It is to be found which of 11 films with (110) faces reaches an electron affinity of 2.07 eV to within 0.10 eV. For this, r2SCAN calculations in the unnamed code are run on one candidate at a time. All calculations were performed on structures previously relaxed with PBEsol. The band gap of each candidate, as known from earlier calculations, is listed in the following table.

| candidate | crystal structure | film | band gap (eV) |
|---|---|---|---|
| GeSe2(110) | Pa-3 | 9.6 Å | 0.67 |
| Ca3CdO4(110) | P4/mmm | 11.9 Å | 2.38 |
| Mg3ZnO4(110) | P4/mmm | 6.3 Å | 2.92 |
| ReMoTe2S2(110) | Imm2 | 10.1 Å | 0.18 |
| TiO2(110) | – | 10 Å, O at the surface | 1.76 |
| AlGaInAs3(110) | C222_1 | 16.5 Å | 0.53 |
| PbSe(110) | rock salt | 8.7 Å | 1.36 |
| Zn2CuGeO4(110) | – | 8 Å, Ge at the surface | 1.04 |
| NbVO4(110) | I4_1md | 4.7 Å | 0.60 |
| Ge3Sn(110) | C2/m | 4.0 Å, H-capped | 2.49 |
| Pb4TeSe2S(110) | P4mm | 9.2 Å | 0.71 |

The selection is guided by a trend seen in earlier results for films with (110) faces: where the band gap is larger, the electron affinity is mostly smaller.

A first calculation was made for TiO2(110), giving 6.00 eV. Since the result was too high, Mg3ZnO4(110) was chosen next for its larger band gap of 2.92 eV. A value of 2.00 eV was obtained. The result matches the target, 2.07 eV, and this crystal is accepted. The search is completed after two runs.